Among 10 crystals that contain arsenic, we seek a crystal whose shear modulus equals 9.1 GPa to within 1.0 GPa. Candidates are calculated one after the other with PBEsol, using VASP. Values of the volume per atom are available for every candidate from prior calculations. They are given in the table.

```
candidate            volume per atom (Å³)
Li4Mg3ZnAs4 (P-43m)                18.818
AlIn3As4 (I-42m)                   26.745
Al3As2N (I-4m2)                    17.695
ScAlAs2 (P4/mmm)                   19.309
Ga3In2SbAs4 (I-4m2)                25.973
Ga6Sb2AsP3 (P3m1)                  23.230
Na4Mg3ZnAs4 (I-42m)                21.982
Al5Sb2As2P (Cm)                    24.743
CaHgAsI (Pmm2)                     38.529
Ca6As3BrCl2 (P31m)                 29.685
```

Earlier results for crystals that contain arsenic show that those with a larger volume per atom mostly have a lower shear modulus. This guides the choice of the next candidate.

1. Starting with Ga3In2SbAs4, one obtains 29.8 GPa.
2. Since the value is too high, the search moves to a larger volume per atom and takes CaHgAsI (38.529 Å³), which yields 4.3 GPa.
3. The result falls short of the target. The next candidate is therefore Ca6As3BrCl2, whose volume per atom is smaller at 29.685 Å³. Its result is 9.0 GPa.

Since this crystal matches the target of 9.1 GPa, the search concludes with it.